Which share of N replaced by As brings the Debye temperature of BN (zinc blende) to 622.8 K, within 50.0 K? PET-OMAD-S calculations in UPET are made at several settings to find out. Runs are available only at 0, 25, 50, 75 and 100 %.

Starting at 0 % gives a value of 1775.6 K.

With the extreme setting, the first result was too high. The search therefore continued on the one remaining side with 25 %, which gave 1149.0 K.

A straight line through the last two runs reaches the target at about 46 %. The nearest available setting, 50 %, gives 826.0 K.

A linear estimate points to roughly 66 %, so the next run is at the nearest setting, 75 %. It gives 750.0 K.

Since the target was not yet reached, the search goes further to 100 %, which gives 623.8 K.

This is within the tolerance. The search ends after five runs.